## A target effective electron mass among crystals that contain tin

Which of 11 crystals that contain tin has an effective electron mass of 0.13 mₑ, within 0.02 mₑ? We calculate the effective electron mass with PBE in VASP 6.6.1, one candidate after another. The following table shows the minimum direct gap of each candidate, taken from earlier calculations.

```
candidate            structure  minimum direct gap (eV)
Zr2NiPtSn2                 R3m                      1.0
CsSnBr3       cubic perovskite                      0.7
MgSn2O5                   Cmcm                      1.9
Ca2SnO4                   Pbam                      2.7
Mg2SnSe3                 P-3m1                      0.9
Sr2SnPbO6                 I4/m                      0.7
Cs2Sn4Br5Cl5                Cm                      3.1
Ge2SnN4                     Pm                      0.9
ZrSnO4                    Pnc2                      2.9
SnSiO4                    Ima2                      2.4
SiGeSn2O8                  R3m                      2.2
```

For crystals that contain tin, earlier results link a larger minimum direct gap to a mostly larger effective electron mass, and the search relies on this link.

We calculate ZrSnO4 first and obtain 0.55 mₑ. To bring the result down, we take a crystal with a smaller minimum direct gap, namely Zr2NiPtSn2 at 1.0 eV. Its result is 0.85 mₑ. The result for Zr2NiPtSn2 moves away from the target, against the rule of thumb, so the minimum direct gap does not decide the matter on its own. We continue with CsSnBr3, whose minimum direct gap is smaller at 0.7 eV, because the last result is too high. This yields 0.13 mₑ. This crystal is the one the search looks for, so it ends here.